Of 13 crystals of two elements, which reaches an elastic constant C11 of 65.3 GPa (tolerance 8.0 GPa)? Each candidate is calculated in turn with HSE06 in VASP 6.6.1. Candidates and their mean nearest-neighbour distance from prior calculations:

| candidate | structure | mean nearest-neighbour distance (Å) |
|---|---|---|
| MgSe | zinc blende | 2.5739 |
| MgS | wurtzite | 2.4484 |
| SiC | P6_3mc | 1.8801 |
| Bi2O3 | P-3m1 | 2.3604 |
| SiGe | P6_3mc | 2.3978 |
| Na2Se | Pn-3m | 2.7087 |
| Y2O3 | P-3m1 | 2.2634 |
| ZnO | wurtzite | 1.9826 |
| Au2Se | Pn-3m | 2.4094 |
| MgS | zinc blende | 2.4500 |
| SiO2 | I-42d | 1.6091 |
| ZnS | wurtzite | 2.3493 |
| CdSe | wurtzite | 2.6603 |

For crystals of two elements, mean nearest-neighbour distance and elastic constant C11 have mostly moved in opposite directions in earlier results: a larger mean nearest-neighbour distance, a lower elastic constant C11. Candidates are picked accordingly. Run 1: MgS (zinc blende). Result 75.3 GPa. A larger mean nearest-neighbour distance should lower the result. Candidate MgSe (2.5739 Å) gives 62.9 GPa. This crystal is the one sought. Search complete.